The lattice parameter c of CoNiRu2 (Pmmm) is to be brought to 5.1763 Å, within 0.0060 Å, by adjusting the share of Ru replaced by Fe. All runs use SevenNet-0 in SevenNet 0.13.0. The runs were restricted to 0, 6.25, 12.5 and 25 %, and no other settings can be evaluated.

The run at 25 % returns 5.1483 Å. An extreme setting was used for the first run, and the resulting value fell short of the target. The remaining settings all lie on one side of it. Of these, 6.25 % came next and gave 5.2300 Å.

The results at 6.25 % and 25 % enclose the target. The next run, at 12.5 %, gives 5.1786 Å. The value is sufficiently close to the target of 5.1763 Å, and the search is complete after three runs. Interpolation between the calculated points gives about 13.45 % for a value of exactly 5.1763 Å.